**Tuning the volume per atom of Y2PCl3 (P4/mmm) by share of Cl replaced by Br**

For Y2PCl3 (P4/mmm), at which share of Cl replaced by Br does the volume per atom come to 28.536 Å³ within 0.100 Å³? This is settled by MACE-MPA-0 calculations in MACE 0.3.16. Worth bearing in mind that runs are limited to 0, 33.3, 66.7 and 100 %.

The first run, at 0 %, gives 27.750 Å³. Value too low on the first run, at the limit of the range. With only one side left to try, 33.3 % is the obvious next step. It returns 28.573 Å³. That is near enough to 28.536 Å³. Search finished after two runs. Between the runs, an interpolation puts the exact value of 28.536 Å³ at about 31.8 %.